Adjusting biaxial strain in the (001) plane to reach a target density in GeSn (zinc blende)

At which biaxial strain in the (001) plane does the density of GeSn (zinc blende) reach 5.636 g/cm³, within 0.020 g/cm³? We answer this with calculations using LDA in CP2K. The available settings are -3, -1.5, 0, +1.5 and +3 %. Values between them cannot be run.

Run 1 is at 0 % and gives 5.830 g/cm³.

The next run uses +3 % and gives 5.638 g/cm³. This choice follows from two facts: the value so far is too high, and stretching a crystal usually lowers its density.

No further runs are needed, because this value is within the tolerance. In total, the search took two runs.